In this exercise, we look for the biaxial strain in the (111) plane at which Ta (bcc) has a density of 16.728 g/cm³, to within 0.010 g/cm³. The calculations use r2SCAN in the unnamed plane-wave code. The settings you can choose from are -0.5, 0, +0.5 and +1 %, and nothing in between can be run.

At 0 %, the first calculation gives 16.654 g/cm³. We move to -0.5 %, since the value so far is too low and stretching a crystal usually lowers its density. This run gives 16.734 g/cm³. This is within the tolerance, so the search ends here.